Finding the isotropic strain at which ZnO (wurtzite) reaches a given shortest interatomic distance

At what isotropic strain does the shortest interatomic distance of ZnO (wurtzite) reach 1.943 Å, to within 0.003 Å? We answer this with calculations using PBEsol in the unnamed plane-wave code. In this exercise the calculations can be carried out only at the settings -3, -2.4, -1.8, -1.2, -0.6 and 0 %, so the answer must be chosen from among these values.

We begin at -1.8 % and obtain 1.933 Å. At this stage the value is too low. It is known that stretching the lattice lengthens the bonds, and so the setting -1.2 % should bring the value closer to the target. The run gives 1.945 Å.

That is close enough to 1.943 Å to meet the tolerance, and the search is therefore finished. To hit 1.943 Å exactly, interpolation between the runs suggests a setting of about -1.300 %.